This brief looks for the biaxial strain in the (100) plane at which YSc2AlN4 (Cm) has a strain normal to the plane of 0.413 %, to within 0.060 %. The calculations use PET-OMAD-S and are run with UPET 0.3.1. For reference, the available settings are -1.5, -0.75, +0.75 and +1.5 %, and no others.

Starting at +0.75 %, the calculation gives -0.280 %. A value that is too low calls for a change of setting, and a crystal that is stretched in a plane usually gets thinner across it. The next choice is -0.75 %, with a result of 0.299 %. The last step went the right way but not far enough, so the next run is at -1.5 %, further on. It gives 0.608 %. The search ends without a match. The target of 0.413 % lies between the results for -1.5 % and -0.75 %, two neighbouring settings, but neither is within the tolerance. The closest is -0.75 %, with 0.299 %. A straight line between the two results reaches the target at about -1.03 %.